For MoS2 (single layer), the biaxial strain in its plane is varied until the work function equals 5.80 eV within 0.01 eV. Each run uses PBE in VASP. The settings at which a run can be performed are -2, -1, 0, +1 and +2 %, and no intermediate values are available.

The first run, at +2 %, gives 5.82 eV. The first run used the outermost setting and gave a value that is too high. Only settings on one side remain, so the next run uses 0 %. It gives 5.75 eV.

A straight line through the last two runs reaches the target at about +1.4 %. The nearest available setting is +1 %, which gives 5.80 eV. This meets the target of 5.80 eV within the tolerance, and the search is complete after three runs.